**Finding the biaxial strain in the (0001) plane that gives SrGaSiH (P3m1) a chosen mean nearest-neighbour distance**

The question now is at which biaxial strain in the (0001) plane the mean nearest-neighbour distance of SrGaSiH (P3m1) reaches 2.1461 Å, to within 0.0020 Å. I answer it with PET-OMat-S calculations in UPET 0.3.1. My calculations are limited to the following settings: 0, +1.2, +2.4 and +3.6 %.

Starting at 0 %, I find 2.1222 Å. The current result is too low. I use the fact that stretching a crystal usually moves its atoms apart, so +2.4 % is the natural next step. It gives 2.1419 Å.

Right direction, too small a step. Moving on to +3.6 %, I find 2.1515 Å. The target 2.1461 Å lies between the results for +2.4 % and +3.6 %, which are neighbouring settings, but neither is close enough. The nearer of the two is +2.4 %, with 2.1419 Å. A straight line between them would reach the target at about +2.9 %.